**Screening films with (11-20) faces by ionisation energy**

Among 8 films with (11-20) faces, the aim was an ionisation energy of 6.0 eV to within 0.1 eV. Each candidate was calculated in turn with PBE in Quantum ESPRESSO 7.5. The table below lists the band gap of each candidate from earlier calculations.

| candidate | crystal structure | film | band gap (eV) |
|---|---|---|---|
| CaZrBi2(11-20) | R-3m | 4.3 Å | 0.64 |
| SnC(11-20) | wurtzite | 7.2 Å, H-capped | 2.49 |
| AlInCu2Se4(11-20) | P-3m1 | 7.9 Å | 1.61 |
| ZnBeO2(11-20) | P3m1 | 8.9 Å | 2.41 |
| GaAlN2(11-20) | P3m1 | 9.5 Å | 2.23 |
| LuAlO3(11-20) | R3c | 5.2 Å | 3.40 |
| MgCdSeS(11-20) | R3m | 4.2 Å | 2.59 |
| LaAuO2(11-20) | R-3m | 3.9 Å | 2.93 |

In earlier results for films with (11-20) faces, the ionisation energy was mostly higher when the band gap was larger. The candidates were chosen with this in mind.

The first candidate was GaAlN2(11-20), with an ionisation energy of 5.8 eV. Too low: the next choice was SnC(11-20), whose band gap was larger at 2.49 eV. The result was 4.8 eV. The result for SnC(11-20) moved away from the target, against the rule of thumb, so the band gap was not all that counted. The search went on. To bring the value up, we picked LuAlO3(11-20), with a larger band gap of 3.40 eV, and obtained 6.1 eV. With this result the crystal was identified, and the search was complete.